**Determination of the biaxial strain in the (0001) plane at which ZnCdO2 (P3m1) attains a specified maximum zone-centre phonon frequency without LO shift**

The maximum zone-centre phonon frequency without LO shift of ZnCdO2 (P3m1) is to be brought to 505.0 cm⁻¹, within 1.0 cm⁻¹, by adjusting the biaxial strain in the (0001) plane. Each run is a PBE calculation in GPAW. Results can be obtained at 0, +0.75, +1.5 and +2.25 % and at no other setting.

At 0 %, the starting point, the result is 508.8 cm⁻¹. At the extreme setting used first, the value was too high. This leaves only the settings on one side to be tried. The run at +1.5 % gives 495.9 cm⁻¹. A straight line through the last two runs reaches the target at about +0.44 %. The nearest available setting, +0.75 %, gives 502.2 cm⁻¹. Between the adjacent settings 0 % and +0.75 % the result passes through the target of 505.0 cm⁻¹, but neither value is within the tolerance. The best available is +0.75 %, at 502.2 cm⁻¹. By linear interpolation the target would be reached at about +0.43 %.